## The band gap of films that contain nitrogen and the search for a match

Can one of 10 films that contain nitrogen reach a band gap of 2.87 eV? A match within 0.10 eV counts. We test candidates one after another with PBE, run in Quantum ESPRESSO 7.5. The mean nearest-neighbour distance of every candidate is already known from earlier calculations. Here they are.

```
candidate       crystal structure    film  mean nearest-neighbour distance (Å)
ZnSnN2(11-20)                 R3m   3.4 Å                                 1.94
ZrTiN2(110)                P4/mmm   4.5 Å                                 2.12
Nb4CS2N(11-20)              P-3m1   6.6 Å                                 2.22
TiN(110)                rock salt  10.4 Å                                 2.06
Zr3CN2(010)                  Immm   4.6 Å                                 2.22
BN(110)               zinc blende   7.7 Å                                 1.52
ZnGeN2(010)                Pna2_1  16.2 Å                                 1.90
Al2InN3(11-20)               P3m1   6.5 Å                                 1.88
Ta3CN2(010)                  Amm2  13.8 Å                                 2.07
SiGeN2O(100)                 P2_1  14.5 Å                                 1.70
```

Earlier results for films that contain nitrogen show a pattern. Those with a larger mean nearest-neighbour distance mostly have a smaller band gap. This guides the choice of the next candidate.

1. Nb4CS2N(11-20) comes first. It gives 0.00 eV.
2. That is too low. So the next crystal should have a smaller mean nearest-neighbour distance. We pick SiGeN2O(100), with 1.70 Å. It gives 2.90 eV.

So the search has found its crystal. It took two runs.